# Search over thickness of a film with (11-20) faces for a target surface energy in SrAlGa (P-6m2)

The question for this part of the work was at what thickness of a film with (11-20) faces the surface energy of SrAlGa (P-6m2) comes to 1.048 J/m², within 0.007 J/m². We answered it with PBEsol calculations in VASP. The set of settings we were able to run comprises 4.4, 6.6, 8.7 and 10.9 Å and nothing else.

We began at 10.9 Å and obtained 1.103 J/m². After the first run, made at an extreme of the range, came out too high, the direction of the search was fixed, and the following run at 6.6 Å produced 1.050 J/m². This lies within the tolerance, so the search ended here after two runs.